In this example, the question is at which thickness of a film with (100) faces the electron affinity of Cs2PdI6 (I4/mmm) reaches 4.769 eV, within 0.030 eV. To answer it, we run calculations with PBE in GPAW 26.7.0. In this tutorial, the only settings we can run are 4.6, 9.2, 13.8 and 18.5 Å.

The first calculation, at 9.2 Å, gives 4.920 eV.

Too high so far. One run is not enough to tell the direction, so the next calculation is at 4.6 Å, giving 4.778 eV. Since this lies within the tolerance, no further runs are needed.